## Finding a crystal with a given bulk modulus among crystals of space group P4_2/mnm

The question here is which of 9 crystals of space group P4_2/mnm has a bulk modulus of 201 GPa, to within 4 GPa. We calculate the bulk modulus for one candidate at a time with PET-MAD-S 1.6 in UPET. Earlier calculations give the following volumes per atom for the candidates.

\begin{tabular}{lr}
\hline
candidate & volume per atom (Å³) \\
\hline
TiO2 & 10.399 \\
CdO & 16.925 \\
SnO2 & 12.083 \\
HfO2 & 12.526 \\
ZnO & 12.307 \\
MgO & 12.365 \\
ZrO2 & 12.861 \\
GeO2 & 9.315 \\
Zn2C & 12.360 \\
\hline
\end{tabular}

Earlier results for crystals of space group P4_2/mnm show that those with a larger volume per atom mostly have a lower bulk modulus, which guides the choice.

For TiO2, the first candidate, the calculated bulk modulus is 216 GPa.

This is above the target, so we move to a crystal with a larger volume per atom, namely SnO2 (12.083 Å³), which gives 201 GPa.

This is the crystal we were looking for, so the search ends here.